## Finding the biaxial strain in the (010) plane that gives WSb2O6 (Aea2) a chosen band gap

The target is a band gap of 2.653 eV for WSb2O6 (Aea2). A deviation of up to 0.080 eV is acceptable. We change the biaxial strain in the (010) plane and calculate with HSE06@PBE in GPAW. Keep in mind how the structures were prepared. They were relaxed earlier with PBEsol. Keep in mind that only a few settings are available. They are 0, +1.5, +3 and +4.5 %.

First we try 0 %. We obtain 2.216 eV. A result that is too low at the outermost setting leaves only one direction open. The subsequent run therefore used +3 %, for which the value was 2.791 eV. One result is above the target and one is below. They come from 0 % and +3 %. So we run at +1.5 %, between them, and obtain 2.408 eV. We are left with two neighbouring settings, +1.5 % and +3 %. Their results enclose the target, 2.653 eV. Still, neither is close enough. The best we have is +3 %, which gives 2.791 eV. A linear estimate puts the target at about +2.5 %.